Among 13 crystals that contain germanium, we search for one with a band gap of 3.095 eV within 0.100 eV, calculating each candidate separately with r2SCAN in the unnamed plane-wave code.

Here are the candidates together with their mean nearest-neighbour distance, taken from earlier calculations.

| candidate | mean nearest-neighbour distance (Å) |
|---|---|
| NiGe (Pnma) | 2.3242 |
| Ge2SnO6 (C2/c) | 1.7691 |
| MgAg2GeTe4 (I-42m) | 2.6875 |
| ZrSiGeSnO8 (P-1) | 1.8545 |
| ThCu2Ge2 (I4/mmm) | 2.5948 |
| Ga4GeSn3 (I-42m) | 2.6927 |
| Pd3GePb2 (R-3m) | 2.7141 |
| GeC3O8 (C2) | 1.3991 |
| MnRu2Ge (Heusler) | 2.5838 |
| SiGeSn2O8 (Cmmm) | 1.8583 |
| ZrGe3O8 (Cmmm) | 1.9100 |
| Zn2GeO3 (P6_3mc) | 1.9702 |
| YNbSiGeS8 (I-4m2) | 2.2520 |

Earlier results for crystals that contain germanium show that those with a larger mean nearest-neighbour distance mostly have a smaller band gap. This guides the choice of the next candidate. To start, we take Ga4GeSn3, which gives 0.000 eV. To bring the value up, the next candidate has a smaller mean nearest-neighbour distance: ZrGe3O8 (1.9100 Å). It returns 2.657 eV. A straight line through the last two results puts the target at a mean nearest-neighbour distance of about 1.7810 Å. Of the remaining candidates, Ge2SnO6 (1.7691 Å) comes nearest and gives 3.062 eV. With this crystal the search ends after three runs.